This page tracks a search for the biaxial strain in its plane that brings the band gap of Ge2CO2 (single layer) to 1.85 eV within 0.02 eV, with each run done in Quantum ESPRESSO 7.5 at the PBE+D3(BJ) level. Only the settings -3, -1.5, 0, +1.5 and +3 % are available for runs, so the search is limited to these.

Starting from 0 %, the result is 1.74 eV. This is too low, and a single run does not tell us which way to go, so a second run is made at +3 %. It gives 1.56 eV. A linear estimate based on the last two runs suggests about −1.8 %, so the next run is at −1.5 %, which comes out at 1.82 eV. The change was in the right direction but not large enough, so the next run at −3 % goes further and gives 1.86 eV. That is close enough to the target of 1.85 eV, and no further runs are needed.

The runs discussed so far are summarised below, from first to last.

| strain (%) | band gap (eV) |
|---|---|
| 0 | 1.74 |
| 3 | 1.56 |
| −1.5 | 1.82 |
| −3 | 1.86 |